The aim is to find, among 10 point defects in crystals that contain germanium, one with a defect formation energy of 2.77 eV ± 0.10 eV. Candidates are calculated one by one with PBEsol in GPAW. Earlier calculations provide the maximum shift of a host atom for all candidates. They are listed here.

| candidate | crystal structure | defect | max. shift of a host atom (Å) |
|---|---|---|---|
| Ge5Sn | P3m1 | Ge vacancy (site 4 of 5), cell of 23 atoms | 1.07 |
| ScTaGe2Te2 | P4mm | Te-on-Ge antisite, cell of 24 atoms | 0.17 |
| Si3Ge5 | R3m | Si vacancy (site 2 of 3), cell of 31 atoms | 0.39 |
| SiGe2C | P-4m2 | Ge vacancy, cell of 31 atoms | 0.58 |
| TiTaSiGe | Pmm2 | Ti-on-Ta antisite, cell of 32 atoms | 0.08 |
| Si5Ge7 | Pm | Ge vacancy (site 5 of 7), cell of 23 atoms | 0.64 |
| Ge3TeSeS | Cm | Ge-on-Te antisite, cell of 24 atoms | 0.33 |
| Ge2SeS | Cm | Ge vacancy (site 2 of 2), cell of 35 atoms | 0.23 |
| Si5Ge | I-4m2 | Si-on-Ge antisite, cell of 30 atoms | 0.04 |
| Si5Ge3 | Pm | Si interstitial, cell of 33 atoms | 0.20 |

The choice is guided by earlier results for point defects in crystals that contain germanium. In these, the defect formation energy is mostly higher where the maximum shift of a host atom is larger.

First candidate: the Ge vacancy in Ge2SeS. Result: 0.61 eV. The result falls short of the target. We move to the Ge vacancy in Si5Ge7, with a larger maximum shift of a host atom of 0.64 Å, and get 2.72 eV. This crystal is the one that was looked for.